# Selection of crystals of space group Amm2 by minimum direct gap

The search seeks, among 8 crystals of space group Amm2, one with a minimum direct gap of 2.3 eV to within 0.1 eV, calculating each candidate in turn with PBE+D3(BJ) in GPAW. Structures had previously been relaxed with PBE.

The table lists the known mean atomic mass of every candidate.

| candidate | mean atomic mass (u) |
|---|---|
| Al3InAs4 | 61.93 |
| Al3InSb4 | 85.35 |
| AlIn3P4 | 61.92 |
| Cd2SeSO8 | 38.65 |
| KNa2Se3 | 53.67 |
| In4AsP3 | 78.39 |
| ZnBe3O4 | 19.55 |
| KNa2S3 | 30.21 |

For crystals of space group Amm2, earlier results indicate that the minimum direct gap mostly falls as the mean atomic mass rises: a higher mean atomic mass usually means a smaller minimum direct gap. This informs the selection. The first calculation, of Al3InSb4, yields 0.7 eV. Too low, so the search turns to a lower mean atomic mass, choosing KNa2Se3 (53.67 u), which gives 0.9 eV. To raise the result, ZnBe3O4, with a lower mean atomic mass of 19.55 u, is calculated next: 3.5 eV. From the last two results, a linear estimate gives a mean atomic mass of about 35.30 u. The closest candidate left is Cd2SeSO8 (38.65 u), which gives 2.3 eV. This meets the target of 2.3 eV within the tolerance, so the crystal is the one looked for.